### Pressure required for a given density in ZrTiO4 (R-3m)

The pressure at which ZrTiO4 (R-3m) attains a density of 5.854 g/cm³, within 0.020 g/cm³, is sought through calculations with PET-OMat-S in UPET. The runs are restricted to 0, 5, 10 and 20 GPa.

Run one, at 0 GPa, gives 5.446 g/cm³.

With the current value too low, the search moves to 10 GPa, because pressure raises the density. This setting gives 5.663 g/cm³.

By a straight line through the two latest runs, the target lies at about 18.8 GPa, so 20 GPa is next, giving 5.855 g/cm³.

As this lies within the tolerance, no further runs are needed. The search took three runs.